# Searching crystals that contain sulfur for a target band gap

Target: a band gap of 4.150 eV ± 0.100 eV, among 10 crystals that contain sulfur. Each band gap is calculated individually with DD-PBE0 in VASP. Structures come from an earlier relaxation with r2SCAN.

The mean atomic mass of each candidate is already known:

```
candidate	structure	mean atomic mass (u)
Li4SiGeS6	P1	26.7
Zn2BeS3	R3m	39.3
MgZn2S3	R3m	41.9
CdS	zinc blende	72.2
Cu4SiGeS6	P1	45.6
Al4SeC2S	I-4	30.4
Mg2GeSnS6	R3	43.2
Ga4Te2SeS3	Cm	70.9
ZnS	zinc blende	48.7
Zn2HgS3	R3m	71.3
```

Among crystals that contain sulfur, a higher mean atomic mass has mostly gone with a smaller band gap in earlier results. The search uses this to pick candidates. For Ga4Te2SeS3, the first candidate, the calculated band gap is 2.929 eV. Too low. The next candidate, ZnS, has a lower mean atomic mass of 48.7 u and gives 3.393 eV. The value falls short. Zn2BeS3, with a lower mean atomic mass of 39.3 u, is tried next and gives 4.183 eV. With this result, the sought crystal is found and the search is complete.